Task: among 12 films that contain silicon, find one with a work function of 4.36 eV ± 0.04 eV. Each candidate is calculated separately with PBE in Quantum ESPRESSO 7.5.

Previous calculations provide the mean nearest-neighbour distance for each candidate, shown in the table.

| candidate | crystal structure | film | mean nearest-neighbour distance (Å) |
|---|---|---|---|
| Y3Ga4Si2(11-20) | – | 13 Å, Si at the surface | 2.67 |
| Ta2NbSi3Ge3(001) | C2 | 20.1 Å | 2.61 |
| Si6SnPb(11-20) | R3m | 12.3 Å | 2.45 |
| SiGePb4(101) | P4/mmm | 12.4 Å | 3.04 |
| NiSi2(111) | fluorite | 15.7 Å | 2.34 |
| WSiGe(110) | I4mm | 7.0 Å | 2.55 |
| IrSi(100) | Pnma | 11.1 Å | 2.39 |
| NbSiC2(11-20) | P6_3mc | 8.0 Å | 1.91 |
| TaIrSi2(100) | Pmn2_1 | 8.3 Å | 2.46 |
| Pd2SiGe(001) | P2_1/m | 12.6 Å | 2.47 |
| SrPtSi(001) | P2_13 | 13.1 Å | 2.60 |
| VCo2Si(110) | Heusler | 8.0 Å | 2.38 |

The mean nearest-neighbour distance serves as a guide here, since earlier results for films that contain silicon show that a larger mean nearest-neighbour distance mostly comes with a smaller work function.

1. The first candidate is Pd2SiGe(001), with a work function of 4.47 eV.
2. Too high, so next comes a crystal with a larger mean nearest-neighbour distance: WSiGe(110), at 2.55 Å. It gives 4.36 eV.

This crystal is the one sought, and the search ends here.